Here the question is which of 14 crystals of three elements gives a volume per atom of 17.87 Å³. A deviation of 0.60 Å³ is allowed. The volume per atom is calculated candidate by candidate, using PET-OMat-S+D3(BJ) in UPET. The mean atomic mass is already available for all candidates. The table gives it.

```
candidate  structure  mean atomic mass (u)
MgSiN2          P3m1                    20
MgGeAs2        I-42d                    62
RbMgSb        P4/nmm                    77
Ga5As4P           Cm                    68
ZnCdSe2        P-4m2                    84
Sc2AlN3         Immm                    26
Al5CuS8        F-43m                    32
Zn3CdS4        P-4m2                    55
Zn2CdSe3        P3m1                    80
W2SeS3          Pmm2                    90
ZnCd2Cl6        C2/m                    56
ZnSnSe2          R3m                    86
Si6GeSn5        P3m1                    70
GaCuBr4         P2/m                    75
```

The choice is guided by earlier results. In crystals of three elements, the mean atomic mass and the volume per atom mostly rise together. A higher mean atomic mass points to a larger volume per atom.

First comes ZnSnSe2. Its result is 26.86 Å³.

This lies above the target. A lower mean atomic mass should help. Zn3CdS4 is taken next, with a mean atomic mass of 55 u. The result is 20.78 Å³.

The last two results define a straight line. That line meets the target at a mean atomic mass near 40 u. So Al5CuS8 is next, at 32 u. It yields 17.30 Å³.

The value lies within the tolerance. The crystal we wanted has been found.